**Tuning the maximum zone-centre phonon frequency without LO shift of InClO (single layer) by biaxial strain in its plane**

This section determines, by calculation with PBE in GPAW, the biaxial strain in its plane that gives InClO (single layer) a maximum zone-centre phonon frequency without LO shift of 536 cm⁻¹ to within 4 cm⁻¹. At settings other than -1.2, 0, +1.2 and +2.4 %, no runs could be done.

The calculation at 0 % serves as a starting point and gives 589 cm⁻¹. Being too high, the result calls for a change of setting whose direction is not yet known. The run at −1.2 % gives 616 cm⁻¹. A linear estimate from the last two results places the target near +2.4 %. The run is made at +2.4 %, the closest available setting, and yields 536 cm⁻¹. The result therefore agrees with the target of 536 cm⁻¹ within the tolerance, and no further run is needed.